The aim was to identify the thickness of a film with (11-20) faces at which ZrHfN2 (P-6m2) has a density of states near the Fermi level of 0.658 states/eV per atom, within 0.008 states/eV per atom. To this end, PBEsol calculations were carried out with CP2K 2026.2. The structures used here were obtained from a preceding relaxation with PBE. The search is limited to the values 4.8, 6.3, 7.9 and 9.5 Å, at which calculations can be performed.

A first run at 9.5 Å gave 0.507 states/eV per atom.

The first run was performed at an end of the range of settings and fell short of the target. The remaining candidates therefore lay on one side only, and the calculation was repeated with 7.9 Å, giving 0.539 states/eV per atom.

The direction of the last step was correct, but a larger change was needed. At 6.3 Å, a value of 0.563 states/eV per atom was found.

The last step went in the right direction but not far enough, so 4.8 Å was tried next. It gave 0.658 states/eV per atom.

The target of 0.658 states/eV per atom is thus met within the tolerance, and the search was concluded after four runs.